Search across 9 gold-doped crystals. Target substitution energy: -0.81 eV ± 0.10 eV. Each candidate is run with LDA in the unnamed plane-wave code. Distance to the site's neighbours of the candidates, from earlier calculations:

| candidate | crystal structure | defect | mean distance to neighbours (Å) |
|---|---|---|---|
| CoNiCu2 | P4mm | Au-doped, −3.6% biaxial strain in the (001) plane, cell of 36 atoms | 2.5162 |
| AlCu | C2/m | Au-doped, cell of 30 atoms | 2.6268 |
| Al2CoCu | Cmmm | Au-doped, cell of 36 atoms | 2.5124 |
| Ni | fcc | Au-doped, cell of 27 atoms | 2.4973 |
| LiAg7 | Fm-3m | Au-doped, cell of 32 atoms | 2.8207 |
| HfMnO3 | R3c | Au-doped, cell of 40 atoms | 2.5579 |
| Ti2Ag | I4/mmm | Au-doped, cell of 27 atoms | 2.8528 |
| Al6CuIrMo | I4mm | Au-doped, cell of 36 atoms | 2.5849 |
| MgSiO3 | R-3 | Au-doped, cell of 70 atoms | 2.2265 |

Earlier results on gold-doped crystals show a trend: where distance to the site's neighbours is larger, substitution energy is mostly lower. Candidates are chosen with this in mind.

Starting point Au-doped Ni, result 0.69 eV. This is too high, so a crystal with a larger distance to the site's neighbours comes next: Au-doped Al6CuIrMo, whose distance to the site's neighbours is 2.5849 Å. It gives -0.81 eV. That matches the target of -0.81 eV, so this crystal is the answer. Search closed after two runs.